The aim is to find the biaxial strain in the (001) plane at which the mean nearest-neighbour distance of MnFe3Co2 (P4/mmm) reaches 2.4400 Å, within 0.0007 Å. Calculations with PBE in VASP are used to answer this. Only the settings -3, -2, -1 and 0 % were available for the runs.

The search begins at 0 %, with a result of 2.4516 Å. At this point the result is too high. It is known that stretching a crystal usually moves its atoms apart. This points the search toward -1 %, where the value is 2.4450 Å. According to a straight line through the previous two runs, the target lies at about -1.8 %. At -2 %, the setting closest to this, the calculation gives 2.4402 Å. Since this falls within the tolerance, the search is finished.

The table below lists all runs described above, in the order in which they were made.

<table>
<tr><th>strain (%)</th><th>mean nearest-neighbour distance (Å)</th></tr>
<tr><td>0</td><td>2.4516</td></tr>
<tr><td>-1</td><td>2.4450</td></tr>
<tr><td>-2</td><td>2.4402</td></tr>
</table>